The formation energy of crystals that contain zinc: a search for a target value

Out of 12 crystals that contain zinc, we look for a crystal whose formation energy comes to −0.413 eV/atom, allowing 0.060 eV/atom. Its formation energy is computed candidate by candidate with vdW-DF-C09 in SIESTA. The table below lists, for each candidate, the volume per atom obtained in earlier calculations.

| candidate | volume per atom (Å³) |
|---|---|
| Zn3Ag5 (Amm2) | 15.47 |
| Ca4ZnCdN4 (Cmmm) | 16.20 |
| Zn2TeSe (P3m1) | 25.28 |
| Zn5CdO6 (P3m1) | 12.50 |
| LiMg2Zn (Heusler) | 17.65 |
| MgZnCd2Te4 (Cm) | 32.94 |
| MgZnCd2Se4 (Cm) | 26.65 |
| Zn3CuO4 (Pm-3m) | 9.49 |
| MgZn5Te3S3 (P31m) | 24.11 |
| Sr3CaZn2W2O12 (P1) | 12.25 |
| Zn2HgTe3 (I-4m2) | 31.29 |
| ZnSiN2 (R3m) | 10.56 |

Earlier results for crystals that contain zinc show that those with a larger volume per atom mostly have a higher formation energy as well. This trend guides the choice of which candidate to try next. Taking Sr3CaZn2W2O12 first, we obtain −2.899 eV/atom. Because the last value is too low, the next candidate should have a larger volume per atom. MgZnCd2Te4, at 32.94 Å³, is chosen and yields −0.411 eV/atom. This is within the tolerance around the target of −0.413 eV/atom, so the crystal sought has been found.